The aim is to find the pressure at which HgCdSe2 (P-4m2) has a density of 7.078 g/cm³, within 0.020 g/cm³. Method: PBEsol in CP2K 2026.2. The search is limited to 0, 1, 2, 3 and 4 GPa, as runs at other settings are not possible.

A run at 0 GPa yields 6.713 g/cm³. 2 GPa comes next, because pressure raises the density and the value so far is too low. It gives 6.958 g/cm³. A straight line through the last two runs reaches the target at about 3.0 GPa. The nearest available setting is 3 GPa, which gives 7.069 g/cm³. That result is close enough to 7.078 g/cm³. The search stops after three runs.